Which biaxial strain in the (001) plane gives Fe2PdIr (P4/mmm) a strain normal to the plane of -1.8 %, within 0.2 %? Runs with PBE in VASP 6.6.1 settle the question. Calculations are available only at the following settings: -1.6, -0.8, +0.8 and +1.6 %.

The first run, at +0.8 %, gives -0.9 %.

Because a crystal that is stretched in a plane usually gets thinner across it and the value so far is too high, +1.6 % is the setting to try next. It gives -1.8 %. The value falls inside the tolerance around the target, -1.8 %, and the search ends.